At which strain along [1-100] under uniaxial stress does the transverse strain of CaMg2Bi2 (P-3m1) reach −0.19 %, within 0.03 %? Calculations with PBEsol in VASP answer this. The available settings are -1, -0.5, +0.5 and +1 %. Runs at other settings are not possible.

A first run at −0.5 % yields 0.14 %. It is known that a crystal that is stretched in one direction usually shrinks across it. As the value so far is too high, +0.5 % is chosen next and yields −0.13 %.

Continuing in the same direction to +1 % gives −0.26 %. The results for +0.5 % and +1 % bracket −0.19 %, and no setting lies between them. Both miss the tolerance. +0.5 % is the closer, at −0.13 %. A straight line through the two results crosses the target at about +0.73 %.